Biaxial strain in the (001) plane as a route to a target volume per atom in Fe3CoNi8 (Pmmm)

Which biaxial strain in the (001) plane gives Fe3CoNi8 (Pmmm) a volume per atom of 10.368 Å³, within 0.020 Å³, is determined here by calculations with PBEsol in VASP. Runs could be performed at -3.6, -2.4, -1.2 and 0 % and at no other settings.

A first calculation at 0 % gives 10.592 Å³. The value so far was too high. Since stretching a crystal usually gives it more volume, the next run moved to -1.2 %, which gave 10.481 Å³.

Drawing a straight line through the last two results puts the target near -2.4 %, so the next run is at -2.4 %, the closest setting available. It gives 10.363 Å³. That result is within the tolerance, and no further runs were needed.